Finding the strain along [001] under uniaxial stress that gives La6MgAl (P4/mmm) the wanted volume per atom

Using UPET with PET-OMAD-S, I searched for the strain along [001] under uniaxial stress at which the volume per atom of La6MgAl (P4/mmm) comes to 30.56 Å³, within 0.02 Å³. The settings we could run are 0, +1, +2 and +3 %. Nothing in between was computed.

Starting at 0 % gives 30.48 Å³. Stretching a crystal usually gives it more volume. Given that the value is too low, +1 % is the sensible next setting, and it gives 30.57 Å³. That is within the tolerance, so the search stops here.